**The pressure that gives NbBi2O6 (Pbca) a chosen density of states near the Fermi level**

For NbBi2O6 (Pbca), the density of states near the Fermi level depends on pressure. The aim is a value of 0.328 states/eV per atom, within 0.005 states/eV per atom. The calculations are done with PBEsol in CP2K 2026.2. The crystal structures were relaxed beforehand with r2SCAN. The settings at which a calculation may be performed are restricted to 0, 5, 10 and 20 GPa.

A first calculation at 5 GPa gives 0.377 states/eV per atom. This is too high. One run does not show which way to go. So the second run is at 10 GPa. It gives 0.362 states/eV per atom. A straight line through the last two runs reaches the target at about 21.3 GPa. The nearest available setting is 20 GPa. It gives 0.329 states/eV per atom. The target is 0.328 states/eV per atom, and this is within the tolerance. We stop here.